The aim is to find the biaxial strain in the (100) plane that brings the mean nearest-neighbour distance of Si10GeSn5 (P2) to 2.4507 Å with a tolerance of 0.0010 Å. Calculations are carried out at the r2SCAN level in VASP 6.6.1. No settings other than -1, 0, +1 and +2 % were included in the calculations.

At 0 %, the first run returns 2.4606 Å.

The present value is too high. Because stretching a crystal usually moves its atoms apart, the appropriate next setting is -1 %, and this yields 2.4509 Å. The result agrees with 2.4507 Å to within the tolerance, so the search ends here, after two runs in total.